Our goal is a crystal with a band gap of 7.58 eV, within 0.30 eV, among 15 crystals that contain potassium. With G0W0@LDA in ABINIT 10.8.3, we calculate one candidate at a time until we find one. The crystal structures used here had been relaxed beforehand with r2SCAN. Below you find the mean atomic mass of each candidate, taken as known before the search starts.

```
candidate                 mean atomic mass (u)
KI (rock salt)                              83
KZnF3 (cubic perovskite)                    32
KNbO3 (R3m)                                 36
KBr (CsCl type)                             60
K3SeF (Pm-3m)                               43
K3TeF (Pm-3m)                               53
KMgF3 (cubic perovskite)                    24
KBr (rock salt)                             60
K2Se (antifluorite)                         52
KNbSe3 (R3m)                                74
K2Te (antifluorite)                         69
K3Sb (Fm-3m)                                60
CsK2P (Heusler)                             61
CsK2Sb (Heusler)                            83
KNbS3 (R3m)                                 46
```

We can guide the search with a trend seen in earlier results for crystals that contain potassium: where the mean atomic mass is higher, the band gap is mostly smaller.

1. We start with K2Se, whose band gap comes out as 3.57 eV.
2. Too low. A crystal with a lower mean atomic mass should bring us closer, so we try KMgF3 with 24 u, which gives 11.67 eV.
3. A straight line through the last two results puts the target at a mean atomic mass of about 38 u. Nearest remaining: KNbO3 (36 u), which gives 3.81 eV.
4. From the last two results, a linear estimate gives a mean atomic mass of roughly 30 u. Among the candidates left, KZnF3 is nearest with 32 u. The result is 7.77 eV.

With this result the search is over, because this crystal is the one being sought.